Search over biaxial strain in its plane for MnBi2Te4 (single layer). Target mean nearest-neighbour distance: 2.967 Å within 0.001 Å. Each run is a PBEsol calculation in GPAW. Calculations can be done for -0.8, 0, +0.8 and +1.6 % and for no other settings.

Run 1, at 0 %: 2.952 Å. Current value: too low. Since stretching a crystal usually moves its atoms apart, the search moves toward +0.8 %. The run at +0.8 % gives 2.959 Å. The last two points on a straight line give about +1.71 % for the target. The run goes to +1.6 %, the nearest option, and gives 2.967 Å. This is within the tolerance. The search ends here.

Below is the full list of runs, kept in the order they were made.

| strain (%) | mean nearest-neighbour distance (Å) |
|---|---|
| 0 | 2.952 |
| 0.8 | 2.959 |
| 1.6 | 2.967 |